## Data on Ga2TeSe (P3m1): density versus pressure

The search described below seeks the pressure at which Ga2TeSe (P3m1) has a density of 6.2 g/cm³, within 0.1 g/cm³, with every run done with PBE+D3(BJ) in GPAW 26.7.0. Runs are available at 0, 2, 4, 6 and 8 GPa and at no other settings, which means the setting in question can only be one of these.

Starting at 0 GPa, the calculation gives 5.3 g/cm³. It is known that pressure raises the density. With the current value too low, this pointed the search toward 4 GPa, and the run there gave 5.8 g/cm³. Drawing a straight line through the two most recent points puts the target at roughly 7.2 GPa, and the run at 8 GPa, the nearest available setting, yields 6.2 g/cm³. Since the value is within the tolerance, the search ends at this run, having used three runs in total.